Question: at which share of Si replaced by Ge does Si2N2O (Cmc2_1) reach a shear modulus of 84.55 GPa, to within 2.00 GPa? The answer comes from PBE calculations run in the unnamed code. Keep in mind that results exist only at 0, 25, 50, 75 and 100 %.

At 100 %, the first result is 59.38 GPa. At the end of the range, the first run gave a value that is too low. That leaves settings on one side only. Next is 75 %, which gives 66.88 GPa.

A linear estimate from the last two runs points to about 16 %. We use 25 %, the closest setting available, and get 84.07 GPa. It is within the tolerance, so the search is done after three runs.